Which of 14 crystals that contain molybdenum has a density of 11.24 g/cm³, within 0.20 g/cm³? To answer this, we calculate the density of one candidate after another with TM in VASP.

The table below gives the mean atomic mass of every candidate, which is known beforehand.

| candidate | structure | mean atomic mass (u) |
|---|---|---|
| W2Mo3N5 | P-6m2 | 72.6 |
| Al3Mo4 | P6/mmm | 66.4 |
| Mo6Si2Ge | P-62m | 78.3 |
| PtIrWMo | Pmmm | 166.8 |
| Mo3Sn | Pm-3n | 101.6 |
| TaMoN2 | Pmma | 76.2 |
| Pd2Mo | I4/mmm | 102.9 |
| ZrMo3CN3 | Amm2 | 54.1 |
| TaMo2N3 | R32 | 69.1 |
| Sr2MoO4 | I4/mmm | 47.9 |
| TaMoN2 | P-6m2 | 76.2 |
| Ta2WMoC4 | Pmm2 | 86.2 |
| Ta2WMoP4 | Pmm2 | 95.7 |
| WMoSi4 | P4/nmm | 65.4 |

Since earlier results for crystals that contain molybdenum show that a higher mean atomic mass mostly accompanies a higher density, we let the mean atomic mass guide the choice. We begin with Mo6Si2Ge, for which the calculation gives 8.82 g/cm³. This is too low, so a crystal with a higher mean atomic mass is taken next: Pd2Mo, with a mean atomic mass of 102.9 u. It gives 11.42 g/cm³. The target is met by Pd2Mo, at 11.42 g/cm³. In all, two runs were needed.